# Matching a target substitution energy within a set of germanium-doped crystals that contain arsenic

The question is which of 10 germanium-doped crystals that contain arsenic reaches a substitution energy of 0.45 eV within 0.04 eV. Calculations with PBEsol in VASP address one candidate at a time. Previously calculated changes in volume per atom of the candidates are as follows.

```
candidate    crystal structure                      defect  change in volume (%)
GaInAs2                   P3m1  Ge-doped, cell of 36 atoms                 −0.05
Al2InAsP2                 P3m1  Ge-doped, cell of 24 atoms                  0.92
Al7Sb3As2P2                R3m  Ge-doped, cell of 42 atoms                  0.01
GaIn2SbAs2                P3m1  Ge-doped, cell of 24 atoms                 −0.62
Al3In2AsP4                 R3m  Ge-doped, cell of 40 atoms                 −1.22
Ga2AsP                     R3m  Ge-doped, cell of 32 atoms                  0.07
Cu3AsS4                  P-43m  Ge-doped, cell of 32 atoms                 −0.36
Al3Sb2As                  P3m1  Ge-doped, cell of 24 atoms                  0.32
Al3SbAs2                  P3m1  Ge-doped, cell of 24 atoms                 −2.16
GaInAsP                    R3m  Ge-doped, cell of 32 atoms                 −0.12
```

Guide for the choice: in earlier results on germanium-doped crystals that contain arsenic, those with a larger change in volume per atom mostly had a higher substitution energy.

1. Candidate 1, Ge-doped Al2InAsP2: substitution energy 1.78 eV.
2. A candidate with a smaller change in volume per atom should bring the value down. The next one is Ge-doped GaIn2SbAs2, whose change in volume per atom is −0.62 %, and it gives 0.50 eV.
3. Above target. Ge-doped Al3In2AsP4, whose change in volume per atom is smaller at −1.22 %, gives 1.02 eV.
4. The value for Ge-doped Al3In2AsP4 departs from the target, against expectation from change in volume per atom. Other factors matter. The search continues. A candidate with a smaller change in volume per atom should bring the value down. The next one is Ge-doped Al3SbAs2, whose change in volume per atom is −2.16 %, and it gives 0.46 eV.

This crystal is the one sought. Search complete.